### Finding the pressure at which SrRu2PbO6 (Fm-3m) reaches a target density

Calculations with MACE-MPA-0 in MACE 0.3.16 are used to determine the pressure at which the density of SrRu2PbO6 (Fm-3m) equals 7.799 g/cm³, within a tolerance of 0.010 g/cm³. Only the settings 0, 1.5, 3 and 6 GPa can be used in the calculations.

We begin at 0 GPa and obtain 7.702 g/cm³. Because the current value is too low and pressure raises the density, the setting is moved accordingly. The run at 3 GPa gives 7.837 g/cm³.

From the last two runs, a linear estimate gives about 2.2 GPa. The next run is made at 1.5 GPa, the setting closest to it, with the result 7.771 g/cm³. No available setting meets the tolerance. The target of 7.799 g/cm³ falls between the results for the neighbouring settings 1.5 GPa and 3 GPa, and the closest result is that of 1.5 GPa, namely 7.771 g/cm³. Linear interpolation between the two places the target at about 2.1 GPa.